Suppose a formation energy of -3.202 eV/atom is required, within 0.100 eV/atom. Which of 9 crystals that contain aluminium provides it? We calculate candidates one at a time, using VASP with PBE. Earlier calculations give the following values of mean nearest-neighbour distance for the candidates.

```json
[
  {"candidate": "YTiAl2O6 (P4/mmm)", "mean nearest-neighbour distance (Å)": 1.99},
  {"candidate": "BaTiAl2O6 (Imm2)", "mean nearest-neighbour distance (Å)": 1.96},
  {"candidate": "AlFe2Co3 (P4/mmm)", "mean nearest-neighbour distance (Å)": 2.45},
  {"candidate": "AlGa5P6 (Cm)", "mean nearest-neighbour distance (Å)": 2.38},
  {"candidate": "AlGaIn2Se6 (Cm)", "mean nearest-neighbour distance (Å)": 2.56},
  {"candidate": "AlIn5N6 (Pmm2)", "mean nearest-neighbour distance (Å)": 2.09},
  {"candidate": "YSc2AlO6 (R32)", "mean nearest-neighbour distance (Å)": 1.95},
  {"candidate": "AlCuSeS (R3m)", "mean nearest-neighbour distance (Å)": 2.29},
  {"candidate": "Al2Pt (antifluorite)", "mean nearest-neighbour distance (Å)": 2.57}
]
```

For crystals that contain aluminium, a larger mean nearest-neighbour distance mostly goes with a higher formation energy, as earlier results show. We use this to choose.

Starting with Al2Pt, the calculation gives a formation energy of -0.892 eV/atom. To bring the result down, the search picks a crystal with a smaller mean nearest-neighbour distance: AlIn5N6 (2.09 Å). It gives -0.112 eV/atom. The value for AlIn5N6 went the wrong way, which shows that mean nearest-neighbour distance alone does not decide the outcome. We go on. To bring the value down, YSc2AlO6 is calculated (mean nearest-neighbour distance 1.95 Å, smaller): -3.201 eV/atom. That result matches the target of -3.202 eV/atom, and the search stops after three runs.